Selecting one of the crystals of two elements by its band gap

This search goes through 12 crystals of two elements to find a band gap of 1.405 eV within 0.100 eV. The calculations use revPBE+D3(BJ) in Quantum ESPRESSO 7.5, one candidate at a time. Before these calculations, the structures were relaxed with PBE+D3(BJ). For all candidates, the mean atomic mass is known in advance, as listed below.

| candidate | mean atomic mass (u) |
|---|---|
| CdCl2 (R-3m) | 61.10 |
| TeO2 (Pbca) | 53.20 |
| As8S9 (R-3m) | 52.23 |
| As2Se3 (P2_1/c) | 77.35 |
| As8Se9 (R-3m) | 77.07 |
| GaS (R-3m) | 50.89 |
| SnO (P4/nmm) | 67.35 |
| Sb2O3 (Fdd2) | 58.30 |
| MgCl2 (R-3m) | 31.74 |
| In2Te3 (R-3m) | 122.49 |
| P2Se3 (P2_1/c) | 59.77 |
| SeS2 (C2) | 47.70 |

Among crystals of two elements, a higher mean atomic mass mostly goes with a smaller band gap. This is known from earlier results. We use it to choose the next candidate.

Candidate 1 is SnO. Its band gap is 0.000 eV. Too low a result calls for a lower mean atomic mass. The candidate GaS, at 50.89 u, gives 1.634 eV. A linear estimate gives a mean atomic mass of about 53.20 u. Among the remaining candidates, TeO2 comes closest at 53.20 u. It gives 2.134 eV. TeO2 does not follow the rule of thumb, as its result moved away from the target. Other factors besides the mean atomic mass play a role. Since the value is too high, P2Se3 is taken next for its higher mean atomic mass of 59.77 u. The result is 1.425 eV. This value is within the tolerance. The search ends with this crystal, after four runs.